Locating the strain along [1-100] under uniaxial stress at which CaPbSb4O12 (P-31m) attains a given minimum direct gap

For CaPbSb4O12 (P-31m), the question is which strain along [1-100] under uniaxial stress brings the minimum direct gap to 2.60 eV, within 0.01 eV. This is answered by calculations with LDA in CP2K 2026.2. Prior to these calculations, the structures were relaxed with PBEsol. Runs are limited to -2, -1, 0, +1 and +2 %, and no intermediate settings are available.

A first calculation is made at 0 % and gives 2.66 eV. The value exceeds the target. Since one run alone does not indicate the direction, we try −1 % next and obtain 2.71 eV.

The last two results define a straight line that meets the target at about +1.2 %. At +1 %, the nearest setting available, the value is 2.60 eV. The target value is thus reached within the tolerance, and the search ends at this point.